Finding the right bulk modulus among crystals of space group P4/mmm

We want a crystal with a bulk modulus of 135 GPa, within 8 GPa, from a list of 12 crystals of space group P4/mmm. Method: PBEsol, program: GPAW, one candidate per run. Each candidate's volume per atom is known from previous calculations and listed below.

```
candidate,volume per atom (Å³)
InCuAg2,16.426
NbV3,14.213
Cs2SnPbI6,47.294
LiPb,21.675
LuIn2Si,20.835
KAgCl2,24.292
Cu2RuMo,12.968
Cs2CuAsF6,17.556
CsGeI2Cl,36.283
ScAlN2,9.935
Mn2AuIr,14.311
AgRu3,14.154
```

Earlier work on crystals of space group P4/mmm suggests a rule of thumb: where the volume per atom is larger, the bulk modulus is mostly lower. We follow it here.

First candidate: InCuAg2, with a bulk modulus of 113 GPa. That falls short. Trying a smaller volume per atom with AgRu3 (14.154 Å³) gives 248 GPa. The last result is above the target, so the search moves to a larger volume per atom. Mn2AuIr, with 14.311 Å³, gives 132 GPa. So this crystal is the one the search was after. Done after three runs.